### Setting the volume per atom of Al2AsP (R3m) by biaxial strain in the (0001) plane

The target is a volume per atom of 22.00 Å³ for Al2AsP (R3m), within 0.03 Å³. I varied the biaxial strain in the (0001) plane and calculated each setting with PET-OMat-S in UPET 0.3.1. I can only run it at -1, -0.5, 0, +0.5 and +1 %.

Starting at 0 %, I got 22.16 Å³.

Right now the value is too high. Since stretching a crystal usually gives it more volume, I moved to -0.5 %. The value there is 22.00 Å³.

That is close enough to the target of 22.00 Å³, and I stopped there.